Among 9 crystals that contain tin, the search looks for one with a band gap of 2.41 eV, within 0.10 eV. Each candidate is calculated separately with PBE in VASP. The crystal structures were relaxed beforehand with a different method, r2SCAN. The known mean atomic mass of the candidates is as follows.

| candidate | structure | mean atomic mass (u) |
|---|---|---|
| Ge3SnS4 | C2/m | 58.10 |
| Ba3Ti2SnO9 | Cmm2 | 51.36 |
| GeSn2N4 | P2_1/m | 52.30 |
| SiGe2SnN4 | I-4 | 43.51 |
| Au5Sn | R32 | 183.93 |
| HfSiGeSnO8 | I-4 | 43.83 |
| SnSiO3 | P2/c | 38.96 |
| BaSr2Sn3O6 | C2 | 63.72 |
| SnSe | rock salt | 98.84 |

Among crystals that contain tin, a higher mean atomic mass mostly goes with a smaller band gap, according to earlier results. This guides the choice of candidates.

1. The search starts with BaSr2Sn3O6, which gives 0.22 eV.
2. Too low. The next candidate, SnSiO3, has a lower mean atomic mass of 38.96 u and gives 2.42 eV.

With this value inside the tolerance, the crystal is the one sought, and the workflow finishes after two runs.